Among 11 crystals that contain titanium, we search for one with a mean nearest-neighbour distance of 2.2088 Å within 0.0200 Å, calculating each candidate separately with TM in VASP 6.6.1. For every candidate, the mean atomic mass is known beforehand, as shown below.

```
candidate         structure  mean atomic mass (u)
TiRh                 P4/mmm                    75
Ti7VC4                  R3m                    36
La2MgTiO6               R-3                    45
ZrTiSi4                Amm2                    42
TiZnGaIr              F-43m                    94
SrTiO3     cubic perovskite                    37
TiGeO3     cubic perovskite                    34
CaTiO3                  R-3                    27
Ba2ZrTiO6             Fm-3m                    51
Ba2ZrTiS6             Fm-3m                    61
Ti7TaC4                 R3m                    47
```

For crystals that contain titanium, earlier results show that a higher mean atomic mass mostly goes with a larger mean nearest-neighbour distance, and the choice of candidates followed this trend. We start with La2MgTiO6, which gives a mean nearest-neighbour distance of 2.0600 Å. Since the value is too low, the next candidate is Ba2ZrTiS6, with a higher mean atomic mass of 61 u. Its result is 2.6195 Å. Because this is too high, we move to a lower mean atomic mass and calculate Ti7TaC4, whose mean atomic mass is 47 u. This gives 2.1039 Å. A straight line through the last two results suggests a mean atomic mass near 50 u. Of those remaining, Ba2ZrTiO6 (51 u) is closest, and it gives 2.1851 Å. The search ends here without a match. After four runs, the results and the search rule place the mean atomic mass of the wanted crystal between 51 u and 61 u, but no remaining candidate falls in that interval. Ba2ZrTiO6 came closest at 2.1851 Å.